I sought the biaxial strain in the (001) plane at which the volume per atom of Pt5Se4 (P2_1/c) comes to 18.835 Å³ with a tolerance of 0.040 Å³, running PET-OMat-S calculations in UPET at several settings. Calculations are available only at the following settings: -4.5, -3, -1.5 and 0 %.

The first run, at 0 %, gives 19.148 Å³.
The search has so far produced a value that is too high. As stretching a crystal usually gives it more volume, the setting to try next is −1.5 %. Its result is 18.861 Å³.
That is close enough to 18.835 Å³, and the search is complete.